For CsPbI3 (P4/mbm), we look for the biaxial strain in the (001) plane that brings the minimum direct gap to 1.63 eV, to within 0.01 eV, using PBE calculations in VASP 6.6.1. Runs can be done only at -2, -1, 0, +1 and +2 %, and at no other settings.

We start at +2 %, which gives 1.70 eV. Run one used an extreme setting, and its value was too high. That leaves settings on one side only, and 0 % comes next, giving 1.59 eV.

Using a straight line through the two latest runs, the estimate is about +0.7 %. The nearest setting available is +1 %. Result: 1.65 eV. No setting hits the target. 0 % and +1 % are neighbouring settings whose results bracket 1.63 eV, but neither is within tolerance. The closer one is +1 %, at 1.65 eV, and a straight line between the two results crosses 1.63 eV at about +0.7 %.